Search among crystals that contain tin for a target band gap

Which of 10 crystals that contain tin has a band gap of 4.219 eV, within 0.200 eV? The band gap is calculated for one candidate at a time with HSE06 in the unnamed plane-wave code. The structures used here come from an earlier relaxation with PBEsol.

For all candidates, the mean atomic mass is known beforehand:

```json
[
  {"candidate": "Na6WSnO8 (P2)", "mean atomic mass (u)": 35.53},
  {"candidate": "TiSnPb2O6 (P2_1/c)", "mean atomic mass (u)": 67.70},
  {"candidate": "Zr3SnC4 (P-43m)", "mean atomic mass (u)": 55.05},
  {"candidate": "BaSnO3 (R-3c)", "mean atomic mass (u)": 60.81},
  {"candidate": "In5Sn (R32)", "mean atomic mass (u)": 115.47},
  {"candidate": "Mn3Sn (P6_3/mmc)", "mean atomic mass (u)": 70.88},
  {"candidate": "Ba3ZrSn2O9 (P-3m1)", "mean atomic mass (u)": 58.98},
  {"candidate": "TiNi4SnO8 (F-43m)", "mean atomic mass (u)": 37.81},
  {"candidate": "SnTeS (F-43m)", "mean atomic mass (u)": 92.79},
  {"candidate": "BaSnO3 (cubic perovskite)", "mean atomic mass (u)": 60.81}
]
```

Trend from earlier results, limited to crystals that contain tin: higher mean atomic mass, mostly smaller band gap. Candidates are picked accordingly. The search starts with TiNi4SnO8, which gives 2.757 eV. Too low. The next choice is Na6WSnO8, whose mean atomic mass is lower at 35.53 u. It yields 4.156 eV. This is the crystal sought, and the search ends.